Our goal is a crystal with a basal-plane product of resistivity and mean free path of 9.66 ×10⁻¹⁶ Ω m², within 0.30 ×10⁻¹⁶ Ω m², among 15 crystals that contain cobalt. With PBEsol in VASP 6.6.1, we calculate one candidate at a time until we find one.

For every candidate the volume per atom is known from earlier calculations, and the table below summarises these values.

\begin{tabular}{lr}
\hline
candidate & volume per atom (Å³) \\
\hline
Al3CoNiIr (P4mm) & 12.187 \\
AlCoAg2 (P3m1) & 14.572 \\
TiCoIr2 (P4mm) & 13.525 \\
KCo2Se2 (I4/mmm) & 18.898 \\
Co2NiRu (P3m1) & 11.242 \\
CaCo2Ge2 (I4/mmm) & 15.658 \\
TaAlCoCu (P4mm) & 13.028 \\
CoCu2Mo (P4mm) & 12.060 \\
Fe2CoPd (P3m1) & 12.156 \\
NbCo2Mo (P4mm) & 13.273 \\
AlCoCu (P3m1) & 11.949 \\
Al3Co2 (R-3m) & 12.751 \\
CoAs (NiAs type) & 13.221 \\
CoNi2Pd (P-6m2) & 11.641 \\
NbCo2Ru (P4/mmm) & 12.470 \\
\hline
\end{tabular}

Since earlier results for crystals that contain cobalt show that those with a larger volume per atom mostly have a larger basal-plane product of resistivity and mean free path, we let the volume per atom guide our choice.

1. As a first candidate we take NbCo2Ru, which gives 6.79 ×10⁻¹⁶ Ω m².
2. Since we are below the target, the next candidate should have a larger volume per atom. We choose TiCoIr2, whose volume per atom is 13.525 Å³, and get 8.27 ×10⁻¹⁶ Ω m².
3. A straight line through the last two results puts the target at a volume per atom of about 14.516 Å³. Nearest remaining: AlCoAg2 (14.572 Å³), which gives 9.77 ×10⁻¹⁶ Ω m².

This crystal is therefore the one we were looking for, and the search ends here.